A search among crystals of space group P4/mmm for a given maximum zone-centre phonon frequency without LO shift

One of 16 crystals of space group P4/mmm with a maximum zone-centre phonon frequency without LO shift of 137.86 cm⁻¹, within a tolerance of 30.00 cm⁻¹, is sought. The candidates are calculated in turn with PBEsol, using VASP 6.6.1. From earlier calculations, the volume per atom is known for each of the candidates. The table below gives these values.

| candidate | volume per atom (Å³) |
|---|---|
| Ca2TaAlO6 | 11.54 |
| Pd2SiGe | 14.76 |
| TaPd | 15.76 |
| MgScNO | 10.49 |
| CsLiNb2O6 | 12.92 |
| La2TiRuO6 | 12.02 |
| La2GePbO6 | 14.21 |
| CaMg2PN | 16.36 |
| RhW | 14.47 |
| KZn4As3 | 21.25 |
| TaW2Mo3 | 15.79 |
| TaMo3 | 15.85 |
| Al5Ni4Pt | 12.25 |
| RbNaMgF4 | 16.85 |
| SrCaLi2H6 | 9.88 |
| Sn4Te3Se | 29.98 |

The selection makes use of the observation, from earlier results for crystals of space group P4/mmm, that a larger volume per atom is mostly accompanied by a lower maximum zone-centre phonon frequency without LO shift. The search begins with TaPd, and its maximum zone-centre phonon frequency without LO shift is found to be 182.03 cm⁻¹. Since the value exceeds the target, a candidate with a larger volume per atom is chosen, namely CaMg2PN (16.36 Å³). The calculation yields 557.18 cm⁻¹. The calculation for CaMg2PN leads away from the target, contrary to the rule of thumb. Other factors besides the volume per atom must be involved, and the search is resumed. A crystal with a larger volume per atom is needed because the last value is too high. The choice falls on KZn4As3 (volume per atom 21.25 Å³), which gives 228.48 cm⁻¹. This result is too high, so a crystal with a larger volume per atom is taken next: Sn4Te3Se, with a volume per atom of 29.98 Å³. It gives 118.31 cm⁻¹. With this, the crystal that was sought has been found.